**Screening sheets that contain lead by their energy above the bulk**

Here is our question. Which of 8 sheets that contain lead has an energy above the bulk of 0.16 J/m², within 0.01 J/m²? We calculate the energy above the bulk for one candidate at a time, using rev-vdW-DF2 in VASP 6.6.1.

The next table shows one known value per candidate. It is the mean nearest-neighbour distance, taken from earlier calculations.

| candidate | form | mean nearest-neighbour distance (Å) |
|---|---|---|
| NiPbI4 | single layer | 2.8629 |
| AgPb4ClO4 | single layer | 2.3138 |
| CdPb3O4 | single layer | 2.3032 |
| PbBi2Se4 | single layer | 2.9522 |
| PbBr2 | single layer | 3.0570 |
| Pb3SeC | 2 layers | 2.6668 |
| PbSnS2 | 2 layers | 2.6612 |
| GePbTeC | 3 layers | 2.2937 |

The mean nearest-neighbour distance is a good guide here. For sheets that contain lead, earlier results show that a larger mean nearest-neighbour distance mostly means a lower energy above the bulk. We choose candidates with this in mind.

Let us begin with CdPb3O4. Its energy above the bulk is 0.31 J/m². The target is lower than this. We move to a crystal with a larger mean nearest-neighbour distance. That is PbSnS2, at 2.6612 Å. The result is 0.45 J/m². With PbSnS2, we got further from the target. The rule of thumb did not work here. Other things besides the mean nearest-neighbour distance matter. The search goes on. As the result lay above the target, PbBr2 was taken next for its larger mean nearest-neighbour distance of 3.0570 Å, and it gave 0.16 J/m². PbBr2 meets the target. Its value is 0.16 J/m². The search took three runs.